Here the question is at what strain along [001] under uniaxial stress the transverse strain of HfSnO4 (Cmmm) comes to 0.4 % within 0.1 %, and it is answered by PET-MAD-S 1.6+D3(BJ) calculations run in UPET. Only the settings -2.4, -1.2, +1.2 and +2.4 % were accessible in the calculations.

A value of 0.8 % is obtained in the first run, at -2.4 %.

Given that a crystal that is stretched in one direction usually shrinks across it, and that the value so far is too high, the next setting is -1.2 %. It gives 0.4 %.

This lies within the tolerance, so the search ends here.